The question is which of 9 crystals of three elements has a minimum direct gap of 1.7 eV, within 0.2 eV. I calculate the minimum direct gap with HSE06 in VASP 6.6.1, one candidate at a time.

The table below lists the mean nearest-neighbour distance of each candidate from earlier calculations.

| candidate | structure | mean nearest-neighbour distance (Å) |
|---|---|---|
| ScAgO2 | P6_3/mmc | 2.0866 |
| Ca2TeS | R-3m | 2.9737 |
| SnSiO4 | I-4 | 1.6717 |
| Sr2CaTe3 | P-3m1 | 3.2782 |
| GaIn6P7 | R3 | 2.4861 |
| CaAl2O4 | P2_1/m | 1.9457 |
| Mg2GeO4 | I-42d | 1.8154 |
| LaYO3 | cubic perovskite | 2.3168 |
| AlIn6Sb7 | R3 | 2.7750 |

For crystals of three elements, earlier results show the minimum direct gap mostly falling as the mean nearest-neighbour distance rises. I use this to pick the next candidate.

I start with LaYO3, which gives 3.5 eV. Since the result lies above the target, I pick AlIn6Sb7, whose mean nearest-neighbour distance is larger at 2.7750 Å. It gives 0.6 eV. The linear estimate from the last two results points to a mean nearest-neighbour distance of about 2.6012 Å. GaIn6P7 is nearest among those left, with 2.4861 Å, and comes out at 1.6 eV. That is within the tolerance, so this is the crystal the search was for.